### Si5Ge2C3 (Imm2): mean nearest-neighbour distance against biaxial strain in the (001) plane

Which biaxial strain in the (001) plane gives Si5Ge2C3 (Imm2) a mean nearest-neighbour distance of 2.023 Å, to within 0.001 Å? Calculations with PBEsol in GPAW are used to find out. Consider only 0, +1, +2 and +3 %, since runs at any other setting are not possible here.

The run at +1 % returns 2.015 Å.

The current result is too low. It is known that stretching a crystal usually moves its atoms apart. The search therefore moves to +2 %, which gives 2.023 Å.

The result is within the tolerance of the target value, so no further run is needed. The search took two runs.